Biaxial strain in its plane as a control parameter for the mean nearest-neighbour distance of ZrSeS (single layer)

The question addressed here is the biaxial strain in its plane needed for the mean nearest-neighbour distance of ZrSeS (single layer) to reach 2.6066 Å within 0.0020 Å. It is answered by PET-OMat-S calculations run in UPET 0.3.1. Calculations are available only at -1.5, 0, +1.5 and +3 %.

The initial run is made at +3 % and gives 2.6392 Å. It is known that stretching a crystal usually moves its atoms apart. Given a result that is too high, the search continued with 0 %, which gave 2.6164 Å. From a linear estimate through the last two points, the target lies at about -1.3 %. The next run therefore uses -1.5 % and gives 2.6052 Å. The result is close enough to 2.6066 Å to lie within the tolerance, so the search stops here.

For reference, the runs described above are listed below in the sequence in which they were made.

| strain (%) | mean nearest-neighbour distance (Å) |
|---|---|
| 3 | 2.6392 |
| 0 | 2.6164 |
| -1.5 | 2.6052 |